**Locating the biaxial strain in the (001) plane at which YGe3 (Cmcm) attains a given density**

We seek the biaxial strain in the (001) plane at which the density of YGe3 (Cmcm) equals 6.61 g/cm³ to within 0.01 g/cm³. The calculations use PBEsol as implemented in the unnamed plane-wave code. Runs are limited to -3, -2, -1 and 0 %, and no intermediate settings are available.

We begin at 0 %, which gives 6.36 g/cm³.
Physically, stretching a crystal usually lowers its density. As the value so far is too low, the next run was made with -1 %, which yields 6.44 g/cm³.
From the last two runs, a linear estimate puts the target at roughly -3.1 %. The run at -3 %, the nearest available setting, gives 6.61 g/cm³.
This lies within the tolerance, and the search is complete after three runs in total.

The following table collects all of these runs in the sequence in which they were performed.

| strain (%) | density (g/cm³) |
|---|---|
| 0 | 6.36 |
| -1 | 6.44 |
| -3 | 6.61 |